We are looking for a crystal with a mean nearest-neighbour distance of 1.709 Å, give or take 0.050 Å, among 11 crystals of space group R3m. Each candidate is calculated in turn with rVV10, using VASP 6.6.1. For guidance, the known mean atomic mass of each candidate:

```
candidate   mean atomic mass (u)
LiAsO3                        26
WS2                           83
GeSnTeSe                      99
Ge4Se3S                       70
LiNO3                         14
ZnAl2P2I2                     62
InSbSe3                       95
HgSnTeSe                     131
SnBiSbTe4                    137
GeSb2Te3Se                   111
GaSe                          74
```

For crystals of space group R3m, earlier data show a larger mean nearest-neighbour distance mostly accompanying a higher mean atomic mass. That trend informs which candidate comes next. The calculation for ZnAl2P2I2, the first candidate, gives 2.571 Å. That is too high, so a crystal with a lower mean atomic mass is next: LiNO3, whose mean atomic mass is 14 u. It gives 1.424 Å. A straight line through the last two results puts the target at a mean atomic mass of about 26 u. Of those left, LiAsO3 (26 u) is nearest, and it gives 1.727 Å. This crystal meets the target of 1.709 Å, so no further candidates need checking.